It is to be determined which of 11 films with (100) faces that contain silicon reaches a work function of 4.59 eV, with a tolerance of 0.03 eV. The calculations are run one candidate at a time in VASP, with PBE. Values of mean nearest-neighbour distance, known for each candidate from previous calculations, are summarised in the following table.

| candidate | crystal structure | film | mean nearest-neighbour distance (Å) |
|---|---|---|---|
| Mn2SiGe(100) | P2_1 | 4.6 Å | 2.4108 |
| Co2PtRuSi4(100) | – | 9 Å, Pt at the surface | 2.3289 |
| IrSi(100) | Pnma | 11.1 Å | 2.3974 |
| TiNiSi(100) | Pnma | 6.2 Å | 2.3583 |
| YTiSi(100) | P4/nmm | 4.0 Å | 2.6707 |
| NiPdRuSi6(100) | I4mm | 7.8 Å | 2.3704 |
| CoNiSi4(100) | C2/m | 18.7 Å | 2.3027 |
| NbWSi4(100) | C2/m | 12.1 Å | 2.5832 |
| CoAuSi2(100) | Pmn2_1 | 3.5 Å | 2.2381 |
| CoNi2Si6(100) | Immm | 7.6 Å | 2.3278 |
| TiTaSi4(100) | Amm2 | 5.3 Å | 2.4956 |

Earlier results for films with (100) faces that contain silicon show that those with a larger mean nearest-neighbour distance mostly have a smaller work function. This was used to guide the choice of candidates.

1. For NbWSi4(100), the first candidate, a work function of 4.27 eV is calculated.
2. With the result below the target, TiTaSi4(100) is calculated next, as its mean nearest-neighbour distance of 2.4956 Å is smaller. This yields 4.61 eV.

Since the result lies within the tolerance of the target, the search among the crystals is ended here, after two runs.